**Search over pressure for the mean nearest-neighbour distance of Zn4AgPd3 (R-3m)**

At which pressure does the mean nearest-neighbour distance of Zn4AgPd3 (R-3m) reach 2.634 Å, within 0.001 Å? Calculations with PBEsol in VASP answer this. The available settings are limited to 0, 2, 4 and 6 GPa.

The first run, at 2 GPa, gives 2.625 Å.
So far the value was too low. The next setting, 0 GPa, lies on the side indicated by the fact that pressure usually brings the atoms closer together. Its result was 2.634 Å.
The target of 2.634 Å is met within the tolerance, and the search is complete.